Calculations with PBE, performed in VASP, are used to determine the strain along [100] under uniaxial stress at which the transverse strain of MgSiN2 (Pna2_1) equals 0.49 % to within 0.05 %. Calculations are available only at the following settings: -2, -1, +1 and +2 %.

The search begins at -1 %, where the result is 0.26 %.
The result up to this point is too low. Given that a crystal that is stretched in one direction usually shrinks across it, the setting -2 % is examined next. It gives 0.52 %.
The result lies within the tolerance, so the search is concluded.
Exactly 0.49 % would, by interpolation between the runs, correspond to a setting of about -1.88 %.